13 crystals that contain aluminium are candidates. Target Young's modulus: 138.7 GPa, within 4.0 GPa. Each is calculated in turn with PET-OMat-S in UPET 0.3.1. From earlier calculations, the candidates have the following volumes per atom.

\begin{tabular}{lrr}
\hline
candidate & structure & volume per atom (Å³) \\
\hline
AlGaBi2 & P3m1 & 33.817 \\
AlIn6As5N2 & Cm & 24.155 \\
CaAl2GeO6 & Fm-3m & 10.523 \\
AlGa2In2As5 & R3m & 26.061 \\
Al5Sb3As2 & I-4m2 & 27.429 \\
Al5Ni2Cu3 & Cm & 13.485 \\
Al4CuRu & I422 & 15.687 \\
AlGa6P4N3 & R3m & 16.737 \\
Al4SeC2S & I-4 & 16.118 \\
Al4GaBN6 & P3m1 & 10.080 \\
AlGaBiP & P1 & 26.697 \\
Al5Cu5Ru2 & R3 & 13.540 \\
Al2Co5Pt & R-3m & 12.110 \\
\hline
\end{tabular}

For crystals that contain aluminium, earlier results link a larger volume per atom mostly to a lower Young's modulus, which guides the next choice.

The first candidate, AlGa2In2As5, gives 77.6 GPa. The value lies below the target, and a candidate with a smaller volume per atom is taken: Al4CuRu (15.687 Å³), which gives 80.0 GPa. That is too low, so the next candidate has a smaller volume per atom: Al4GaBN6, with 10.080 Å³. It gives 193.8 GPa. By a straight line through the last two points, the target lies near 12.795 Å³ in volume per atom. Al2Co5Pt (12.110 Å³) is nearest and gives 111.8 GPa. The last two results, joined by a straight line, reach the target at a volume per atom of approximately 11.444 Å³. The next candidate is therefore CaAl2GeO6 (10.523 Å³), giving 136.0 GPa. This crystal meets the target of 138.7 GPa within tolerance. Search ends.